The task is to find the biaxial strain in the (001) plane at which HfNiGe (half-Heusler) has a mean nearest-neighbour distance of 2.496 Å, to within 0.002 Å. Each run uses MACE-MPA-0+D3(BJ) in MACE. Runs can only be done at -2, -1, 0, +1 and +2 %. Nothing in between is available.

At 0 %, the first calculation yields 2.513 Å.

The value so far is too high. Since stretching a crystal usually moves its atoms apart, the next run moves to -2 %, which gives 2.497 Å. This lies within the tolerance, and the search ends.